The aim is to identify, among 12 crystals of space group Cmmm, a crystal whose formation energy is -0.52 eV/atom within 0.10 eV/atom. Calculations with SevenNet-0 in SevenNet are performed on one candidate at a time.

For each candidate the mean nearest-neighbour distance is known from prior calculations, as set out below.

```
candidate   mean nearest-neighbour distance (Å)
SnTeO4                                   2.1274
Hf3GeO8                                  2.1589
Sr3TiRu2O9                               2.1289
V5Au                                     2.5168
Fe5Ni3                                   2.4451
Al8CuIr2Ru                               2.5306
Zr4Cu4HgGe                               2.6277
Co3PtSi8                                 2.3143
Na3TaNb2O9                               2.1616
NbInO4                                   2.0348
Ta2PdO6                                  1.9884
Nb3O7F                                   1.9998
```

For crystals of space group Cmmm, the mean nearest-neighbour distance and the formation energy have been found to rise together in most cases, which informs the selection of the next candidate.

The search begins with SnTeO4, for which the calculation gives -1.27 eV/atom.

Since the value falls short of the target, the search turns to a crystal with a larger mean nearest-neighbour distance, namely Na3TaNb2O9 (2.1616 Å). The result is -2.51 eV/atom.

The calculation for Na3TaNb2O9 departs from the target rather than approaching it. This indicates that other factors besides the mean nearest-neighbour distance play a part. The search goes on. Since the value falls short of the target, the search turns to a crystal with a larger mean nearest-neighbour distance, namely Al8CuIr2Ru (2.5306 Å). The result is -0.57 eV/atom.

The value lies within the tolerance of the target, and the crystal sought has been identified after three runs.